Finding the share of Ca replaced by Cd at which the mean nearest-neighbour distance of CaCN2 (R-3m) is 1.5299 Å, within 0.0010 Å, took several PBEsol calculations in VASP, which I describe below. Runs are possible only at 0, 33.3, 66.7 and 100 %, so that is the set of settings to choose from.

The first run, at 0 %, gave 1.5375 Å. Because the run at the end of the range already gave too high a value, the remaining candidates all lay on one side of it. Of those, 33.3 % was next, and it gave 1.5294 Å. Since this lies within the tolerance, the search was complete after two runs.